I ask at which pressure the volume per atom of Si5Ge2Sn3 (R3m) reaches 22.551 Å³, within 0.090 Å³, and answer this with PBEsol calculations in VASP 6.6.1. I could only run calculations at 0, 1.5, 3 and 6 GPa, so the answer is restricted to these settings.

I start at 0 GPa and obtain 24.381 Å³. At this point my result was too high. It is known that pressure lowers the volume per atom, so the next setting I chose was 3 GPa, and it yielded 23.389 Å³. From a linear estimate based on the last two runs, I expect the target near 5.5 GPa. I run the closest available setting, 6 GPa, and obtain 22.576 Å³. This is close enough to 22.551 Å³ to meet the tolerance, and I stopped there.